**Looking through crystals of three elements for a crystal of the right minimum direct gap**

Among 13 crystals of three elements, the goal is a minimum direct gap of 4.95 eV, within 0.10 eV. Candidates are calculated individually with optB86b-vdW using VASP. The atomic positions and cell shapes were taken from a prior HSE06 relaxation. As a guide, the mean atomic mass of all candidates is listed here.

```
candidate        mean atomic mass (u)
SrZrO3 (Imma)                    45.4
PbZrO3 (Imma)                    69.3
HC2N3 (Cmc2_1)                   11.2
Sc2SeC (R3m)                     45.2
SrZn2P2 (P-3m1)                  56.1
TaGaO4 (P2/c)                    52.4
YScO3 (Pmn2_1)                   36.4
Mg6Se5S (C2/m)                   47.7
ScInO3 (Pmn2_1)                  41.6
CaSnO3 (R-3)                     41.4
MgZnSe2 (R3m)                    61.9
AlAgTe2 (I-42d)                  97.5
LuBiO4 (I4_1/a)                  74.7
```

In crystals of three elements, the mean atomic mass and minimum direct gap have tended to move in opposite directions in earlier results: a higher mean atomic mass mostly means a smaller minimum direct gap. That guides the search. First up is MgZnSe2, and its minimum direct gap is 1.56 eV. Too low, so the next choice is HC2N3, whose mean atomic mass is lower at 11.2 u. The result is 4.88 eV. That is within tolerance, so this crystal is the answer to the search.